Among 11 crystals that contain platinum, we look for one with a mean nearest-neighbour distance of 2.7160 Å, within 0.0080 Å, calculating the mean nearest-neighbour distance with EAM in LAMMPS for one candidate at a time. Below, the candidates are listed together with their known mean atomic mass.

| candidate | structure | mean atomic mass (u) |
|---|---|---|
| Al4CuPt | I422 | 61.09 |
| Ni2PdPt | I4/mmm | 104.72 |
| FeNi2Pd2Pt | C2 | 96.86 |
| AlCu2Pt | R-3m | 87.29 |
| Fe6CoPt | P4/mmm | 73.64 |
| Pt2Mo | Immm | 162.04 |
| Au5Pt3 | R-3m | 196.26 |
| TiPt4Mo | F-43m | 154.02 |
| FeNiPt2 | Cmmm | 126.17 |
| Co3Pt2 | P-3m1 | 113.39 |
| FeCuPt2 | P4/mmm | 127.39 |

For crystals that contain platinum, earlier results indicate that the mean nearest-neighbour distance is mostly larger where the mean atomic mass is higher. We rely on this when choosing candidates. For FeCuPt2, the first candidate, we obtain 2.6172 Å. Since the value is too low, the next candidate should have a higher mean atomic mass. We chose Pt2Mo, with 162.04 u, and found 2.7426 Å. A straight line through the last two results puts the target at a mean atomic mass of about 154.69 u. Of the candidates left, TiPt4Mo comes nearest, with 154.02 u, and it gives 2.7212 Å. That result lies within the tolerance, which makes this crystal the one sought. The search took three runs in total.